# Search among crystals that contain nitrogen for a target mean nearest-neighbour distance

A crystal with a mean nearest-neighbour distance of 2.22 Å, to within 0.01 Å, is to be found among 10 crystals that contain nitrogen. Each candidate is calculated in turn with PBE in VASP. The following table gives the known mean atomic mass of each candidate.

| candidate | mean atomic mass (u) |
|---|---|
| RuMoN2 (P-6m2) | 56.3 |
| TiMnN (I-4m2) | 38.9 |
| ZrHfVN3 (P-3m1) | 60.4 |
| ZrHfN2 (P-3m1) | 74.4 |
| TiCrCN (Cm) | 31.5 |
| KCuMoN2 (P-4m2) | 45.3 |
| Al7InN8 (Pm) | 26.0 |
| KNO3 (R3m) | 20.2 |
| Lu2AlGaIn2N6 (Pm) | 63.4 |
| ZrHgN2 (R-3m) | 80.0 |

In the earlier results for crystals that contain nitrogen, the mean nearest-neighbour distance was mostly larger for crystals whose mean atomic mass is higher. This trend guided the order in which candidates were examined.

TiMnN is calculated first. A mean nearest-neighbour distance of 2.01 Å is obtained.

With the result too low, ZrHfVN3 is taken next, as its mean atomic mass of 60.4 u is higher. It gives 2.19 Å.

The straight line through the two latest results indicates a mean atomic mass of about 64.0 u. Among those left, Lu2AlGaIn2N6, at 63.4 u, is nearest. It yields 2.22 Å.

The target 2.22 Å is thereby met, so this crystal was taken as the one looked for.